Out of 10 crystals that contain bismuth, one is sought whose formation energy equals -1.03 eV/atom within 0.09 eV/atom. The formation energy is computed candidate by candidate with MACE-MPA-0 in MACE. The table below lists the mean nearest-neighbour distance for each candidate. These values come from earlier calculations.

| candidate | mean nearest-neighbour distance (Å) |
|---|---|
| NaHf2BiO6 (I-42m) | 2.18 |
| BiSb3PClO4 (Cm) | 2.29 |
| AgBiO2 (P6_3/mmc) | 2.17 |
| YSc2BiO6 (P-3m1) | 2.13 |
| ScGaBi2O6 (R-3) | 2.11 |
| NaBi2 (cubic Laves) | 3.50 |
| La2AlBiO6 (P-6m2) | 2.16 |
| NaBiSe2 (Fd-3m) | 3.00 |
| Sr4BiSb4P3 (I4mm) | 2.74 |
| KHf2BiO6 (C2/m) | 2.10 |

The choice among candidates rests on a trend seen earlier for crystals that contain bismuth. There, a higher formation energy mostly accompanies a larger mean nearest-neighbour distance.

1. The first candidate is Sr4BiSb4P3. Its formation energy comes out as -0.62 eV/atom.
2. The value exceeds the target, so the search moves to a smaller mean nearest-neighbour distance. The next candidate, BiSb3PClO4, has 2.29 Å. It yields -1.02 eV/atom.

With this result the sought crystal is found. The search is complete.